# Target formation energy: a search over crystals that contain titanium

We search 11 crystals that contain titanium for a formation energy of −2.99 eV/atom, within 0.10 eV/atom. Each candidate is calculated in turn with PBEsol in VASP.

The table below lists the volume per atom of each candidate from earlier calculations.

```
candidate           volume per atom (Å³)
TiCoGe2 (Pmn2_1)                  13.901
Hf2TiVN4 (Cmmm)                   10.312
Ti2AlRh (P4/mmm)                  14.800
Ti2CuAu (P4mm)                    15.117
LaYTi2Se6 (Fm-3m)                 23.153
TiNb2Al9 (C2/m)                   15.632
Ti2W3CN4 (P3m1)                    9.899
ZrTi3Mo4Si8 (C2)                  14.967
Ti4VN5 (Immm)                      9.132
Lu2MgTiO6 (P4/mmm)                10.987
Hf3TiO8 (Amm2)                    10.531
```

For crystals that contain titanium, a larger volume per atom mostly goes with a higher formation energy. The choice of candidate follows this. The search begins with Hf3TiO8. The calculated formation energy is −3.47 eV/atom. To bring the value up, a crystal with a larger volume per atom is chosen. This is Lu2MgTiO6 (10.987 Å³), which gives −2.96 eV/atom. This is the crystal sought. The search ends after two runs.